We look among 9 crystals of space group C222 for one with a band gap of 3.52 eV, within 0.20 eV. The band gap is calculated with MS2 in VASP 6.6.1, one candidate after another. The crystal structures used here had been relaxed beforehand with PBEsol. For every candidate we already know the mean atomic mass, as given in the following table.

<table>
<tr><th>candidate</th><th>mean atomic mass (u)</th></tr>
<tr><td>Cs2Zn3GeAs4</td><td>83.4</td></tr>
<tr><td>Na2Zn3GeAs4</td><td>61.4</td></tr>
<tr><td>Zr2HfTiO8</td><td>44.7</td></tr>
<tr><td>AgAuPb8</td><td>196.2</td></tr>
<tr><td>Si2SnO6</td><td>30.1</td></tr>
<tr><td>Ti2SnO6</td><td>34.5</td></tr>
<tr><td>Rb2Zn3GeAs4</td><td>73.9</td></tr>
<tr><td>Si2CO6</td><td>18.2</td></tr>
<tr><td>Cr2MoSi6</td><td>40.9</td></tr>
</table>

Among crystals of space group C222, a higher mean atomic mass mostly goes with a smaller band gap, as earlier results show. This tells us which candidates to try first.

Our first calculation is for AgAuPb8, and the result is 0.00 eV. The result lies below the target, and we therefore turn to a crystal with a lower mean atomic mass: Cs2Zn3GeAs4, whose mean atomic mass is 83.4 u. It gives 0.00 eV. To raise the value, the next candidate is Si2CO6, with a lower mean atomic mass, namely 18.2 u. Its result is 6.40 eV. The linear estimate from the last two results is a mean atomic mass of about 47.5 u. Among the remaining crystals, Zr2HfTiO8, with 44.7 u, is nearest, and its value is 3.38 eV. Since the result falls within the tolerance, the search ends with this crystal.